Using ABINIT 10.8.3 at the PBE level, I search for the thickness of a hydrogen-capped film with (11-20) faces that brings the minimum direct gap of Si (P6_3/mmc) to 2.0 eV, with a tolerance of 0.1 eV. The structures used here had been relaxed beforehand with LDA, a different method. I could only run calculations at 5.7, 7.6, 9.5 and 11.4 Å, so the answer is restricted to these settings.

My first run, at 9.5 Å, gives 1.6 eV.

The value so far falls short of the target. To find the right direction, I make a second run at 11.4 Å and find 1.4 eV.

I reverse direction and go to 7.6 Å, because the last step went the wrong way. It gives 2.0 eV.

This matches the target of 2.0 eV within the tolerance, so I stopped the search after three runs.